The effective hole mass across crystals of space group Cmm2: finding a match

We search 11 crystals of space group Cmm2 for an effective hole mass of 2.16 mₑ, allowing a deviation of 0.08 mₑ. The calculations, one candidate at a time, use PBE in VASP 6.6.1. From earlier calculations we know the minimum direct gap of each candidate, and these values are collected in the table that follows.

```
candidate      minimum direct gap (eV)
ZnCd3Te2Se2                      0.452
Zr2SiGeO8                        2.467
ZrHfGe2O8                        2.313
ZrSn2Pb3O9                       2.597
MgZn2CdTe2Se2                    0.872
ZrHf2SiO8                        2.610
ZrAg2PbTe4                       1.156
ZrHfSi2O8                        2.881
ZrHf2TiO8                        2.499
ZrHfSn2O8                        2.420
Zr2HfSiO8                        2.552
```

Earlier results for crystals of space group Cmm2 show that those with a larger minimum direct gap mostly have a larger effective hole mass, and we use this to guide the choice of candidates.

The calculation for ZnCd3Te2Se2, our first candidate, yields 0.14 mₑ.

The result lies below the target. Following the rule of thumb, we pick a crystal whose minimum direct gap is larger, namely ZrHfGe2O8 (2.313 eV), and obtain 1.98 mₑ.

From the last two results, a linear estimate gives a minimum direct gap of roughly 2.495 eV. Among the candidates left, ZrHf2TiO8 is nearest with 2.499 eV. The result is 2.15 mₑ.

This crystal is therefore the one we were looking for, and the search ends here.